At which biaxial strain in the (001) plane does the mean nearest-neighbour distance of RhRu5 (Pmm2) reach 2.68 Å, within 0.01 Å? We answer this with PBE calculations in the unnamed plane-wave code. Runs can be carried out only at -1, 0, +1 and +2 %, with no intermediate settings.

The search begins at 0 %, with a result of 2.65 Å.
+2 % is chosen next because the value is too low and stretching a crystal usually moves its atoms apart. This run gives 2.68 Å.
The result is close enough to the target of 2.68 Å, so no further runs are needed.